## Biaxial strain in the (001) plane required for a target volume per atom in Si3Bi (Im-3m)

This memo describes a search for the biaxial strain in the (001) plane at which Si3Bi (Im-3m) has a volume per atom of 21.7 Å³, within 0.1 Å³. Each run is a calculation with r2SCAN in GPAW. Only the settings -1, 0, +1 and +2 % can be used for the calculations.

The search begins at 0 %. The result is 20.9 Å³. So far the result is too low. It is known that stretching a crystal usually gives it more volume, and this points to +1 % as the next setting. That run gives 21.3 Å³. Drawing a straight line through the last two results gives about +2.0 % for the target. The closest setting that can be run is +2 %. It gives 21.6 Å³. That result is close enough to 21.7 Å³, and the search stops.

All of the runs described above appear in the table below, listed in order of execution.

```
strain (%)  volume per atom (Å³)
0                           20.9
1                           21.3
2                           21.6
```